Calculations with PBE in ABINIT are used to find, among 13 crystals that contain germanium, one whose band gap is 3.9 eV within 0.1 eV. Candidates are taken one at a time. Each structure had first been relaxed with PBEsol.

For every candidate, the mean atomic mass is known in advance:

| candidate | mean atomic mass (u) |
|---|---|
| ZnGeO2 (Pmc2_1) | 42.5 |
| ZrGeO4 (Cmmm) | 38.0 |
| GeSnCS (R3m) | 58.9 |
| SiGeO4 (I4_1md) | 27.5 |
| Si3GeO8 (Immm) | 23.7 |
| RuGe (P6_3/mmc) | 86.8 |
| CoPt3Si2Ge2 (P4mm) | 105.7 |
| SiGe2SnO8 (P1) | 35.0 |
| GeC3 (Imm2) | 27.2 |
| ZrSi5Ge3C3 (P3m1) | 40.5 |
| Si4Ge3C (P-43m) | 42.8 |
| Si9Ge (I-4m2) | 32.5 |
| GeO2 (P3_121) | 34.9 |

In earlier results for crystals that contain germanium, a smaller band gap was mostly found where the mean atomic mass was higher. This relation, limited to crystals that contain germanium, is used to select candidates. First, SiGeO4 is calculated, giving a band gap of 3.1 eV. Since the result falls short of the target, Si3GeO8 is chosen next for its lower mean atomic mass of 23.7 u. Its value is 3.9 eV. Being within the tolerance, this crystal satisfies the search, and no further candidates are examined.